The static permittivity of Mg2ZnO3 (Pmmm) depends on the pressure. The aim is a value of 12.91, within 0.08. The runs use PBEsol in VASP. Calculations are available only at 0, 1.5, 3, 4.5 and 6 GPa.

The first run is at 0 GPa. It gives 13.76. The first run used an extreme setting. Its value was too high. Only settings on one side remain. The next run uses 1.5 GPa. It gives 13.31. A linear estimate gives about 2.8 GPa. The run is made at 3 GPa, as close as the settings allow. The result is 12.90. This value is close enough to the target. The search is complete.